## Finding the biaxial strain in the (100) plane at which PdSn4 (Ccce) reaches a target volume per atom

To locate the biaxial strain in the (100) plane at which PdSn4 (Ccce) attains a volume per atom of 24.89 Å³ within 0.03 Å³, we performed PBE calculations in SIESTA at several settings. Runs are available at -2.25, -1.5, -0.75 and 0 % and at no other setting.

A first calculation at -0.75 % gives a value of 25.10 Å³.

As the current result is too high and stretching a crystal usually gives it more volume, the search continues on the side this indicates, with -2.25 %. That run gives 24.68 Å³.

Drawing a straight line through the two most recent results, we estimate that the target is reached near -1.50 %. We therefore run at -1.5 %, the closest available setting, and obtain 24.90 Å³.

With 24.90 Å³ at -1.5 %, the target of 24.89 Å³ is met, and the search ends after three runs.